Which strain along [0001] under uniaxial stress gives InP (wurtzite) the band gap we want?

At which strain along [0001] under uniaxial stress does the band gap of InP (wurtzite) reach 0.15 eV, within 0.02 eV? I answer this with PBE calculations in Quantum ESPRESSO 7.5. I can only run the calculations at 0, +1.5, +3 and +4.5 %, so the answer must be picked from these settings.

I start at 0 % and get 0.50 eV.
My first run already used a setting at one end of the range, and its value came out too high. That leaves only settings on one side, so I try +3 % next. It gives 0.28 eV.
I fit a straight line to the last two runs and read off about +4.8 %. The run at +4.5 %, the nearest available setting, gives 0.16 eV.
This meets the target of 0.15 eV within the tolerance, and the search stops.